For Bi2Sb2Te5Se (R3m), the question is what shear strain between [100] and [010] gives a band gap of 0.33 eV, within 0.01 eV. Runs at different settings were calculated in VASP 6.6.1 with r2SCAN+D3(BJ). No settings other than 0, +1.5, +3 and +4.5 % can be used in the calculations.

At 0 %, the first calculation gives 0.47 eV. Since the first result was too high and it came from the setting at the very end of the range, the search had to move in the only direction left. This led to +1.5 %, which gave 0.45 eV. The change went the right way without reaching the target. Going further, to +3 %, gives 0.40 eV. Drawing a straight line through the last two results puts the target at about +5.1 %. The closest available setting is +4.5 %, and there the value is 0.33 eV. This meets the target of 0.33 eV within the tolerance, and the search ends.